This part of the data set asks which of 13 crystals that contain tin has a band gap of 0.43 eV, within 0.10 eV. The band gap is calculated for one candidate at a time with rev-vdW-DF2 in Quantum ESPRESSO. The table below lists the formation energy of each candidate, taken from earlier calculations.

```
candidate   structure  formation energy (eV/atom)
Ge4Sn4SeS7         P1                     −0.4543
SnPbI2F2         P4mm                     −1.6286
GeSnSe2        P2_1/c                     −0.3506
SnCl3           P-31m                     −0.9928
Sn2PF          Pmn2_1                     −0.8305
NaSn2As2         R-3m                     −0.2735
SnAsSe3           R-3                     −0.1310
ZrSnTe4          P2/m                     −0.4754
GeSnF4         P4/nmm                     −2.1637
MoSnSe2S2        P3m1                     −0.4037
SnPbF4         P4/nmm                     −2.4205
WSn2Se4S2        P3m1                     −0.3186
Si3SnC2          P3m1                      0.0861
```

Among crystals that contain tin, earlier results suggest that the band gap mostly falls as the formation energy rises. The search uses this to choose the next candidate.

The first candidate is ZrSnTe4, and its band gap comes out as 0.00 eV.

To bring the result up, the search picks a crystal with a lower formation energy: Sn2PF (−0.8305 eV/atom). It gives 0.49 eV.

This crystal fits the search, and no further candidates are needed.